## Density of TiReSi (P-62m) as a function of strain along [0001] under uniaxial stress

Calculations with optB88-vdW in VASP were used to determine the strain along [0001] under uniaxial stress at which the density of TiReSi (P-62m) reaches 9.932 g/cm³, within 0.007 g/cm³. No settings other than 0, +1, +2 and +3 % were considered in the calculations.

The value obtained in the first run, at +3 %, is 9.838 g/cm³. The next run used +2 %, which gave 9.886 g/cm³. This setting was chosen on the side indicated by physics, since stretching a crystal usually lowers its density and the preceding value was too low. A linear estimate through the last two results gives about +1.0 %. The closest available setting, +1 %, is used next and yields 9.936 g/cm³. This value lies within the tolerance, so the search was concluded after three runs.